We want a crystal with a minimum direct gap of 2.87 eV, give or take 0.03 eV, from a set of 9 crystals that contain tantalum. Each candidate gets its own PW91 calculation in VASP.

From earlier calculations, we already know the volume per atom of every candidate. The table lists them.

```
candidate  structure  volume per atom (Å³)
ScTaO4         P-4m2                 10.80
TaTlPb2O6      Fm-3m                 14.84
KLiTaNbO6         R3                 12.78
ScTaPb2O6      Fm-3m                 13.70
LuTaO4         P-4m2                 11.26
TaNbO5            Pm                 14.31
TaPb2BiO6      Fm-3m                 15.84
YTaO4          P-4m2                 11.66
LaTaO4         P-4m2                 12.77
```

The choice is guided by earlier results for crystals that contain tantalum. There, crystals with a larger volume per atom mostly had a smaller minimum direct gap.

The first candidate is LaTaO4. Its minimum direct gap comes out at 2.63 eV.

That is too low, so next is a crystal with a smaller volume per atom. This is YTaO4, at 11.66 Å³, and it gives 2.78 eV.

Drawing a straight line through the last two results, the target should lie near a volume per atom of 10.99 Å³. The closest remaining candidate is ScTaO4 (10.80 Å³), which gave 2.87 eV.

The search ends with ScTaO4, at 2.87 eV, after three runs.